Identifying a crystal with a required density of states near the Fermi level among films that contain tungsten

We sought, among 12 films that contain tungsten, a crystal with a density of states near the Fermi level of 0.63 states/eV per atom, within 0.01 states/eV per atom. The density of states near the Fermi level was calculated for one candidate at a time with LDA in GPAW.

The mean nearest-neighbour distance of each candidate, as known from earlier calculations, is listed in the table below.

| candidate | crystal structure | film | mean nearest-neighbour distance (Å) |
|---|---|---|---|
| PtW3Si3Ge2(100) | – | 12 Å, Pt at the surface | 2.4963 |
| Nb2W2Mo(100) | C2/m | 12.9 Å | 2.6199 |
| VW3Si3Ge2(100) | – | 12 Å, V at the surface | 2.4872 |
| TaNbWC3(110) | I4mm | 8.8 Å | 2.0985 |
| WMo(110) | – | 9 Å, W at the surface | 2.6382 |
| TiWC2(10-10) | R-3m | 4.4 Å | 1.9749 |
| Ti2W7(001) | – | 14 Å, Ti at the surface | 2.6852 |
| Nb2W7(001) | – | 14 Å, Nb at the surface | 2.7035 |
| WMoSi4(100) | C2/m | 15.6 Å | 2.5451 |
| TiWSi4(110) | F222 | 8.0 Å | 2.4645 |
| TaNbW2O8(010) | Cmmm | 10.4 Å | 1.9453 |
| WMo2(010) | Cmmm | 13.2 Å | 2.6430 |

For films that contain tungsten, earlier calculations indicate that the density of states near the Fermi level is mostly higher where the mean nearest-neighbour distance is larger. This relation informed the order in which candidates were examined.

The calculation for VW3Si3Ge2(100), the first candidate, gives 0.48 states/eV per atom.

Being below the target, this result points to a larger mean nearest-neighbour distance. Nb2W7(001), with 2.7035 Å, was therefore calculated next and gives 0.92 states/eV per atom.

A linear estimate from the two most recent results places the target near a mean nearest-neighbour distance of 2.5609 Å. The nearest remaining candidate is WMoSi4(100), with 2.5451 Å, which yields 0.31 states/eV per atom.

Joining the last two points by a straight line suggests a mean nearest-neighbour distance of roughly 2.6282 Å. We therefore calculated Nb2W2Mo(100) (2.6199 Å), the closest of those left, obtaining 0.63 states/eV per atom.

This crystal is therefore the one sought, and the search ends here.